# Locating a crystal with a given formation energy among crystals that contain tungsten

We have 14 crystals that contain tungsten and want one with a formation energy of −1.74 eV/atom, give or take 0.05 eV/atom. The formation energy is obtained from PBE+D3(BJ) calculations in the unnamed plane-wave code, for one candidate after another.

Earlier calculations give the following values of mean nearest-neighbour distance for the candidates.

| candidate | structure | mean nearest-neighbour distance (Å) |
|---|---|---|
| WTeSe | R3m | 2.6026 |
| WMoSe3S | Cm | 2.4862 |
| WSeS | P-3m1 | 2.4516 |
| WMoTe4 | P-6m2 | 2.7197 |
| NbW2Se2S4 | Cm | 2.4425 |
| W2TeSe3 | P-6m2 | 2.5832 |
| W4MoS10 | Cm | 2.4047 |
| WTe2 | Pmn2_1 | 2.7460 |
| WSeS | Pm | 2.4490 |
| ZrWTe2S2 | P-6m2 | 2.6496 |
| W3MoS4O4 | Cm | 2.1480 |
| V2W2Te3S5 | Cm | 2.4393 |
| VWMo2SeO7 | Cm | 2.0432 |
| W2TeS3 | P3m1 | 2.4660 |

We choose with a rule drawn from earlier results for crystals that contain tungsten: a larger mean nearest-neighbour distance mostly means a higher formation energy. The search begins with NbW2Se2S4, which gives −0.90 eV/atom. The value exceeds the target, so we turn to a crystal with a smaller mean nearest-neighbour distance. For VWMo2SeO7, at 2.0432 Å, the result is −1.74 eV/atom. With −1.74 eV/atom, VWMo2SeO7 meets the target of −1.74 eV/atom, after two runs.